Question: at which biaxial strain in the (001) plane does the density of Rb3Ge3I6Br2Cl (Cm) reach 4.110 g/cm³, within 0.006 g/cm³? Calculations with MACE-MPA-0+D3(BJ) in MACE are used to answer it. Runs are possible only at the following settings: -1.5, -0.75, 0, +0.75 and +1.5 %.

Run 1 is made at 0 %. Result: 4.064 g/cm³.

With the result too low, the search turns to the side indicated by physics: stretching a crystal usually lowers its density. Accordingly, -0.75 % is run next and returns 4.093 g/cm³.

A straight line through the two latest results gives about -1.19 %. The nearest setting that can be used is -1.5 %. It gives 4.121 g/cm³.

No available setting meets the target. The neighbouring settings -1.5 % and -0.75 % give results on either side of 4.110 g/cm³, both outside the tolerance. Closest is -1.5 %, with 4.121 g/cm³. Linear interpolation between the two places the target at about -1.21 %.